For TaWO4 (P-6m2), which biaxial strain in the (0001) plane brings the mean nearest-neighbour distance to 2.0885 Å, give or take 0.0010 Å? We find out by running rVV10 in the unnamed code. Only the settings -1.5, -0.75, 0, +0.75 and +1.5 % can actually be computed here.

At -1.5 %, the first result is 2.0690 Å. So far the result is too low. We know that stretching a crystal usually moves its atoms apart. That points us to 0 %, and this run gives 2.0820 Å.

From a linear estimate, the target should lie near +0.75 %. The closest setting available is +0.75 %, giving 2.0889 Å. This lands close enough to 2.0885 Å, and we stop.

Here are all of these runs together, in the order in which we did them.

```
strain (%)  mean nearest-neighbour distance (Å)
-1.5                                     2.0690
0                                        2.0820
0.75                                     2.0889
```